This part records a search among 14 crystals that contain lanthanum for a band gap of 1.08 eV, within 0.20 eV. Each candidate was calculated on its own with optB88-vdW in SIESTA.

The table below lists the formation energy of each candidate, taken from earlier calculations.

```
candidate          formation energy (eV/atom)
La2ScInO6 (R3)                          −3.35
La2ScAlO6 (R-3)                         −3.78
LaYAl2O6 (P-3m1)                        −3.47
La2Ag3Pt3 (Amm2)                        −0.58
La2GaPt2As (Imm2)                       −1.15
La2CdP2Te (P-6m2)                       −1.01
LaMg (CsCl type)                        −0.10
BaSrLaRuO6 (R3)                         −2.77
LaLuAl2O6 (R32)                         −3.63
NaLaTa2O6 (Fm-3m)                       −3.19
LaSiO (R-3m)                            −2.31
KLaTa2O6 (Fm-3m)                        −3.24
La3In4Ge (I4/mcm)                       −0.61
KLaHfTiO6 (Pmm2)                        −3.64
```

For crystals that contain lanthanum, the earlier data suggest a pattern: the formation energy and the band gap mostly move in opposite directions. So when I needed a smaller band gap, I looked at candidates with a higher formation energy.

The first candidate was La2ScAlO6. Its band gap came out as 4.26 eV.

The value lies above the target, so I went on to La2CdP2Te, whose formation energy is higher (−1.01 eV/atom). It gave 1.10 eV.

That matches the target of 1.08 eV within the tolerance, which makes this crystal the one sought. The search took two runs.